# Density of CdSe (zinc blende) as a function of share of Se replaced by S

Goal: the share of Se replaced by S where CdSe (zinc blende)'s density comes to 5.502 g/cm³, within 0.040 g/cm³. Calculations are done with r2SCAN in VASP 6.6.1. The available settings are 0, 25, 50, 75 and 100 %, and no others.

We begin at 75 % and get 4.923 g/cm³. The result is too low. To find which way to go, the next run is at 50 %. It gives 5.127 g/cm³. Draw a straight line through the last two results. It meets the target near 4 %. So the next run is at 0 %, which gives 5.484 g/cm³. This is within the tolerance. The search ends.

The runs are collected in the following table, in the order they were made.

| share replaced (%) | density (g/cm³) |
|---|---|
| 75 | 4.923 |
| 50 | 5.127 |
| 0 | 5.484 |